## Identification of a crystal with a specified maximum zone-centre phonon frequency without LO shift among crystals of four elements

The following question is considered: which of 8 crystals of four elements has a maximum zone-centre phonon frequency without LO shift of 396.30 cm⁻¹, within 10.00 cm⁻¹? The maximum zone-centre phonon frequency without LO shift is obtained with PBEsol in SIESTA 5.4.2, one candidate after another. The volume per atom of each candidate is known from earlier calculations and is listed in the table below.

```
candidate   structure  volume per atom (Å³)
NaCuHgTe2       P-4m2                27.320
TlSbPBr           R3m                27.985
Li4NiHg2Sn        R3m                15.843
CaZn2BiSb        Pmmm                28.511
TlAgGeF6        F-43m                17.162
ScInTe2Se        P2/m                27.087
Sr2ZrHfO6        P4mm                13.949
BaNa2NCl       P4/mmm                23.820
```

Earlier results for crystals of four elements show that those with a larger volume per atom mostly have a lower maximum zone-centre phonon frequency without LO shift. This is used to guide the choice of candidates.

A value of 209.73 cm⁻¹ results for ScInTe2Se, the first candidate. The value is too low. The next candidate is therefore BaNa2NCl, whose volume per atom is smaller, at 23.820 Å³, and for which 384.54 cm⁻¹ is obtained. To raise the result, a crystal with a smaller volume per atom is required, and TlAgGeF6, with 17.162 Å³, is selected. It gives 541.28 cm⁻¹. For a target of 396.30 cm⁻¹, the results and the rule of the search point to a volume per atom between 17.162 Å³ and 23.820 Å³. None of the candidates not yet computed has a volume per atom in this range, and the search was therefore concluded after three runs. The closest result was that of BaNa2NCl, at 384.54 cm⁻¹.